# Finding a crystal with a chosen Debye temperature among crystals that contain tantalum

Which of 14 crystals that contain tantalum has a Debye temperature of 319.2 K, within 9.0 K? To find out, I calculated the Debye temperature for one candidate at a time. I used MACE-MPA-0 in MACE.

The table below shows the known mean atomic mass of each candidate.

```json
[
  {"candidate": "TiTaTe2Se2 (Pm)", "mean atomic mass (u)": 107},
  {"candidate": "TaNbAl4 (Imma)", "mean atomic mass (u)": 64},
  {"candidate": "ZrHf6TaN8 (Fmm2)", "mean atomic mass (u)": 91},
  {"candidate": "TaNbW2 (P4/mmm)", "mean atomic mass (u)": 160},
  {"candidate": "TaAlCoRh (P4mm)", "mean atomic mass (u)": 92},
  {"candidate": "TaAlFe2 (Heusler)", "mean atomic mass (u)": 80},
  {"candidate": "HfTaAlC (P-6m2)", "mean atomic mass (u)": 100},
  {"candidate": "Ta2VMn (P2/m)", "mean atomic mass (u)": 117},
  {"candidate": "TaAl3 (I4/mmm)", "mean atomic mass (u)": 65},
  {"candidate": "LuTaO4 (Pc)", "mean atomic mass (u)": 70},
  {"candidate": "TaNb3N4 (Cm)", "mean atomic mass (u)": 64},
  {"candidate": "Ta5W5N12 (P321)", "mean atomic mass (u)": 91},
  {"candidate": "La3YTa2Nb2O16 (C2)", "mean atomic mass (u)": 55},
  {"candidate": "HfTaSi4 (C2/m)", "mean atomic mass (u)": 79}
]
```

Earlier results for crystals that contain tantalum show a trend. Those with a higher mean atomic mass mostly have a lower Debye temperature. We use this to guide the choice. I started with Ta2VMn. The calculation gives 336.5 K. This result is too high. So the next candidate should have a higher mean atomic mass. I chose TaNbW2, with a mean atomic mass of 160 u. It gives 314.8 K. The target of 319.2 K is met within the tolerance. The search over crystals took two runs.